Task: find the strain along [0001] under uniaxial stress that brings the volume per atom of InP (wurtzite) to 25.931 Å³ (tolerance 0.030 Å³). Method: PBEsol, program: VASP 6.6.1. Only the following settings are available for calculation: 0, +1.2, +2.4 and +3.6 %.

A first calculation at 0 % returns 25.388 Å³. The value so far is too low. Since stretching a crystal usually gives it more volume, the next run uses +1.2 %. It gives 25.560 Å³. The linear estimate from the last two runs is about +3.8 %. The next run is at the nearest setting, +3.6 %, and gives 25.916 Å³. The result lies within the tolerance, and the search stops here, after three runs.